**Share of In replaced by Ga needed for a given density in LiLaIn6 (P4/mmm)**

The aim is to find the share of In replaced by Ga at which LiLaIn6 (P4/mmm) has a density of 7.15 g/cm³, within 0.03 g/cm³. Method: PBEsol in the unnamed plane-wave code. The search is limited to 0, 8.3, 50, 83.3 and 100 %, as runs at other settings are not possible.

A run at 100 % yields 6.31 g/cm³. Starting at the extreme setting left a value that is too low. Every remaining setting lies on one side. The next run uses 83.3 % and gives 6.43 g/cm³. Still short of the target after a step in the right direction. At 50 % the result is 6.76 g/cm³.

The last two results, joined by a straight line, hit the target at about 10.6 %. A run at 8.3 %, the nearest setting, gives 7.10 g/cm³. A linear estimate from the last two runs puts the target near 2.2 %. The closest setting, 0 %, gives 7.17 g/cm³. The result lies within the tolerance, so no further run is needed.